Calculations with r2SCAN in GPAW are used to find the biaxial strain in the (001) plane at which TaNbCN (P4/mmm) has an in-plane stress of 17.66 GPa, to within 2.00 GPa. No settings other than -2.4, -1.2, +1.2 and +2.4 % were considered in the runs.

Starting at -2.4 %, a value of -21.83 GPa is obtained. The result is too low, and more stretching needs more tensile stress. The next setting is therefore -1.2 %, for which -10.03 GPa is obtained.

The target is estimated at about +1.6 % by a straight line through the last two points. A run at +1.2 %, the nearest available setting, gives 8.97 GPa. A straight line through the last two runs reaches the target at about +2.3 %. The nearest available setting, +2.4 %, gives 16.70 GPa. With this, the tolerance is satisfied. In total, four runs were made.